# Finding the biaxial strain in the (001) plane that gives Ba2TiSnO6 (P4mm) the minimum direct gap we want

To find the biaxial strain in the (001) plane at which the minimum direct gap of Ba2TiSnO6 (P4mm) comes to 2.944 eV (within 0.020 eV), I did a series of PBE calculations with CP2K. The setup allows runs at -2, -1, 0, +1 and +2 %, but not at any other setting.

At -1 %, the first result was 2.807 eV. It came out too low. To find out which way to go, I ran 0 % as well and got 2.681 eV. Drawing a straight line through the last two results puts the target near -2.1 %, so I went to the closest setting, -2 %, and got 2.931 eV. Since that falls inside the tolerance, no further runs were needed. In total it took three runs.